# The lattice parameter a of BaHfTi2O6 (P4/mmm) as a function of pressure

The question here: at what pressure does the lattice parameter a of BaHfTi2O6 (P4/mmm) reach 3.807 Å, within 0.005 Å? We answer it with PBEsol calculations in VASP 6.6.1. Calculations can be done at 0, 4, 8 and 16 GPa and at no other settings.

Our first calculation is at 0 GPa, and it gives 3.899 Å. So far the result is too high. We know that pressure usually shortens the lattice parameters. That points us to 4 GPa, and this run gives 3.872 Å.

A straight line through the last two runs reaches the target at about 13.6 GPa. The nearest available setting is 16 GPa, and it gives 3.804 Å. This lands close enough to 3.807 Å, and we stop.